Searching among crystals that contain lead for a crystal with a chosen elastic constant C12

The aim is to find which of 11 crystals that contain lead has an elastic constant C12 of 38 GPa, within 4 GPa, calculating one candidate at a time with SevenNet-l3i5 in SevenNet.

Each candidate's mean nearest-neighbour distance, taken from earlier calculations, appears in the following table.

| candidate | mean nearest-neighbour distance (Å) |
|---|---|
| Si2Sn3Pb3 (P3m1) | 2.77 |
| SrPbF4 (R-3m) | 2.54 |
| Cd5PbSe3S3 (P3m1) | 2.63 |
| Ge3Pb (P-4m2) | 2.58 |
| ZrSn2PbO6 (P4/mmm) | 2.28 |
| TaRuPb2O6 (P4/mmm) | 2.15 |
| SrTi2PbO6 (Fm-3m) | 2.14 |
| Si3Pb3N8 (R3) | 1.85 |
| NbAlPb2O6 (Fm-3m) | 2.13 |
| NaYPb2O6 (P4/mmm) | 2.28 |
| Zr2SnPbO6 (P4/mmm) | 2.27 |

Guiding the choice is a rule from earlier results for crystals that contain lead: as mean nearest-neighbour distance rises, elastic constant C12 mostly falls. The first candidate is Zr2SnPbO6, with an elastic constant C12 of 83 GPa. Since the result is above the target, Cd5PbSe3S3 is chosen next for its larger mean nearest-neighbour distance of 2.63 Å. Its result is 37 GPa. Being within the tolerance, this crystal concludes the search.